**Candidates among crystals that contain tin with a prescribed minimum direct gap**

Sought: a crystal among 13 crystals that contain tin whose minimum direct gap is 1.57 eV, within 0.05 eV. The minimum direct gap is obtained with PBE+D3(BJ) in Quantum ESPRESSO, for one candidate at a time. The formation energy of each candidate, known from earlier calculations, is listed in the following table.

\begin{tabular}{lrr}
\hline
candidate & structure & formation energy (eV/atom) \\
\hline
SnPbP2 & P3m1 & 0.11 \\
CaSnF4 & P4/nmm & -3.04 \\
Sn5Se7S3 & Cm & -0.41 \\
MgSn5O6 & Pmm2 & -1.46 \\
ZnSnBr6 & R3 & -0.95 \\
GeSnP2 & R3m & 0.08 \\
SiSn3S8 & C2/m & -0.56 \\
GeSnBi4Te8 & Cm & -0.21 \\
MgSnO2 & P4/nmm & -1.86 \\
MgSnO2 & Pm & -1.85 \\
Sn2I3Br & P3m1 & -0.87 \\
CdSnBr6 & R3 & -0.97 \\
SnPb3I8 & P2/m & -0.91 \\
\hline
\end{tabular}

In the earlier results for crystals that contain tin, the minimum direct gap was mostly smaller for crystals whose formation energy is higher. This trend guided the order in which candidates were examined.

MgSnO2 (P4/nmm) is calculated first. A minimum direct gap of 1.76 eV is obtained. A crystal with a higher formation energy is required, as the last value is too high. MgSnO2 (Pm), whose formation energy is -1.85 eV/atom, yields 1.76 eV. The last value lies above the target. Moving to a higher formation energy, MgSn5O6 (-1.46 eV/atom) is calculated, and 1.57 eV is obtained. The target 1.57 eV is thereby met, so this crystal was taken as the one looked for.